Which of 16 crystals of space group C2/m that contain sulfur reaches a band gap of 0.844 eV, within 0.100 eV? We compute candidates one by one using r2SCAN in the unnamed code.

Below, the table gives each candidate with its formation energy from earlier calculations.

| candidate | formation energy (eV/atom) |
|---|---|
| Sn5PbS6 | -0.4572 |
| Cs3La2LuS6 | -2.1587 |
| CsAg3S2 | -0.5258 |
| Nb2S5 | -0.8011 |
| HfW2SnS8 | -0.8306 |
| Zr2PtSnS8 | -1.0756 |
| Zn6SeS5 | -0.6549 |
| Li2PdPt2SN8 | 0.7000 |
| Sr2Sb2S3O2 | -1.7206 |
| Cd3Se2S | -0.6816 |
| Zn2Cd2SiGeS8 | -0.5844 |
| Ca5SeS4 | -2.4443 |
| Pb5SeS4 | -0.6871 |
| Mg2Zn2SiGeS8 | -0.8167 |
| AlGa2Cu3S6 | -0.6163 |
| Y2Si2S7 | -1.3869 |

For crystals of space group C2/m that contain sulfur, earlier results link a higher formation energy to a smaller band gap in most cases. That guides which candidate comes next. First candidate: Cd3Se2S. Its band gap comes out at 0.287 eV. Below target, so a lower formation energy is next: Zr2PtSnS8 (-1.0756 eV/atom) gives 0.797 eV. The result meets the target of 0.844 eV, so this crystal is the answer.